Selection of a crystal with a chosen volume per atom from crystals that contain gallium

Among 13 crystals that contain gallium, one is sought whose volume per atom equals 10.2 Å³ to within 0.7 Å³. Candidates are calculated one by one with PET-OMat-S in UPET 0.3.1.

The candidates and their known mean atomic masses are listed here.

| candidate | structure | mean atomic mass (u) |
|---|---|---|
| SrGa2 | I4_1/amd | 75.7 |
| Al2Ga3InAs4P2 | P1 | 61.6 |
| Al2Ga6AsP7 | P3m1 | 47.8 |
| Al2GaIn5As8 | Pm | 81.1 |
| AlGa2N3 | Imm2 | 34.7 |
| Al3GaO6 | R3 | 24.7 |
| SrAlGa3 | I-4m2 | 64.8 |
| TiGa2Ag | P-6m2 | 73.8 |
| Al8GaInAs10 | Cm | 57.5 |
| AlGa2InSb4 | Pmm2 | 96.0 |
| YScGaN3 | Imm2 | 40.9 |
| La4Ga2N5 | C2/m | 69.6 |
| GaIn5As3P3 | P3m1 | 80.1 |

Previous results for crystals that contain gallium relate the two properties. Those with a higher mean atomic mass mostly have a larger volume per atom, and this directs the choice. The search starts with Al2GaIn5As8, which gives 27.2 Å³. To bring the value down, a candidate with a lower mean atomic mass is taken: Al3GaO6, at 24.7 u. The result is 9.1 Å³. By a linear estimate from the last two results, the target corresponds to a mean atomic mass near 28.1 u. AlGa2N3, with 34.7 u, is the closest remaining candidate and gives 11.4 Å³. The search ends without a match. From the results so far and the rule guiding the search, the wanted crystal should have a mean atomic mass between 24.7 u and 34.7 u. None of the untried candidates falls in that interval. The closest result was that of Al3GaO6, at 9.1 Å³.